# A crystal with a set minimum direct gap, sought among crystals of space group R3m that contain phosphorus

Which of 15 crystals of space group R3m that contain phosphorus has a minimum direct gap of 0.32 eV, within 0.08 eV? Candidates are calculated one after another with SCAN, run in VASP 6.6.1. The crystal structures had been relaxed with a different method, PBE, before these calculations. For guidance, the already known mean atomic mass of every candidate is tabulated below.

```
candidate    mean atomic mass (u)
Al2AsP                       40.0
Al2Ga3As3P2                  55.0
Al3Ga2AsP4                   41.9
Mg2PCl                       28.8
Al2Ga2AsP3                   45.2
Ga3BP4                       43.0
Al2SbP                       51.7
Al5Sb4P                      65.3
Mg2PBr                       39.9
GaInAsP                      72.6
Al4GaP5                      33.3
GaInP2                       61.6
AlBP2                        24.9
Al4Sb2AsP                    57.2
B2PN                         16.7
```

The choice was guided by earlier results for crystals of space group R3m that contain phosphorus: where the mean atomic mass is higher, the minimum direct gap is mostly smaller.

1. For Al2SbP, taken first, the minimum direct gap is 0.72 eV.
2. Too high. Next comes GaInP2, whose mean atomic mass is higher (61.6 u). Result: 0.81 eV.
3. For GaInP2, the result went the wrong way, contrary to expectation from the mean atomic mass. Other factors evidently play a part. The search is continued. To bring the result down, GaInAsP is calculated next, with a higher mean atomic mass of 72.6 u. It gives 0.35 eV.

With this, a crystal matching the target of 0.32 eV is identified. The search ends here.